Using r2SCAN in the unnamed code, I searched for the biaxial strain in the (100) plane at which the volume per atom of GeSnS4 (I-4) equals 28.167 Å³, within a tolerance of 0.080 Å³. The calculations can only be carried out at 0, +1.5, +3 and +4.5 %, so the answer is limited to these settings.

At 0 %, the first calculation gave 26.520 Å³. It is known that stretching a crystal usually gives it more volume. As the value was too low, the next run used +1.5 %, and the result was 27.069 Å³. On a straight line through the two latest runs, the target falls at about +4.5 %. The run at +4.5 %, the closest available, gave 28.163 Å³. As this is within the tolerance, no further runs were needed. The search took three runs in total.